NiPd2PtSi4 (Pm): volume per atom against strain along [100] under uniaxial stress

For NiPd2PtSi4 (Pm), the volume per atom depends on the strain along [100] under uniaxial stress. This search finds the strain along [100] under uniaxial stress that gives a volume per atom of 14.03 Å³, within 0.01 Å³. The calculations are done with PBEsol in VASP 6.6.1. Runs are possible only at the following settings: -1, 0, +1 and +2 %.

At +2 %, the first run gives 14.06 Å³.

The value so far is too high. Since stretching a crystal usually gives it more volume, the next setting is taken from the side this points to. That setting is +1 %. It gives 14.03 Å³.

This value lies within the tolerance. The search is complete after two runs.